Using rSCAN in GPAW, we look for the biaxial strain in the (001) plane at which the band gap of ScPO4 (I4_1/amd) equals 5.273 eV to within 0.006 eV. The crystal structures had been relaxed with PBEsol before these calculations. Only the settings -1, -0.5, 0, +0.5 and +1 % can be computed, and the search is restricted to these values.

The first run, at 0 %, gives 5.221 eV. The result lies below the target, but a single run says nothing about the direction. A second run at +0.5 % gives 5.189 eV. Drawing a straight line through the last two results, we expect the target at about -0.81 %. The nearest setting we can use is -1 %, and it gives 5.275 eV. This meets the target of 5.273 eV within the tolerance, so no further runs are needed.